# The transverse speed of sound of crystals with the fcc structure: a search for a target value

The question is this. Which of 9 crystals with the fcc structure has a transverse speed of sound of 1.628 km/s, within 0.080 km/s? The transverse speed of sound is calculated for one candidate at a time, with PW91 in VASP. We begin with known results. Earlier calculations provide the mean nearest-neighbour distance of each candidate, as listed below.

```
candidate  mean nearest-neighbour distance (Å)
Au                                        2.95
Ni                                        2.49
Ru                                        2.70
Pd                                        2.79
Pt                                        2.81
Cu                                        2.57
Ir                                        2.75
Al                                        2.86
Rh                                        2.71
```

Earlier results for crystals with the fcc structure show a pattern. Those with a larger mean nearest-neighbour distance mostly have a lower transverse speed of sound. This guides the choice of candidates. The search starts with Pd, which gives 1.904 km/s. The value is too high. A larger mean nearest-neighbour distance is called for, so Pt comes next (2.81 Å). The result is 1.610 km/s. The search is complete after two runs. This is the crystal sought.